Finding the pressure that gives WMo3Se2S6 (Cm) a target effective hole mass

We ask at which pressure the effective hole mass of WMo3Se2S6 (Cm) reaches 0.58 mₑ, within 0.01 mₑ, and answer with LDA calculations in SIESTA. Runs are available at 0, 1.5, 3 and 6 GPa and at no other setting.

At 0 GPa, the first calculation yields 0.75 mₑ. With the first run at an end setting already too high, the search continues in the one direction left open. It tries 1.5 GPa and obtains 0.69 mₑ. The linear estimate from the last two runs points to about 4.2 GPa, so we run at 3 GPa, the closest available setting. It yields 0.65 mₑ. From the last two runs, a linear estimate puts the target at about 5.6 GPa. The run at 6 GPa, the nearest available setting, returns 0.58 mₑ. This falls inside the tolerance, and no further run is needed.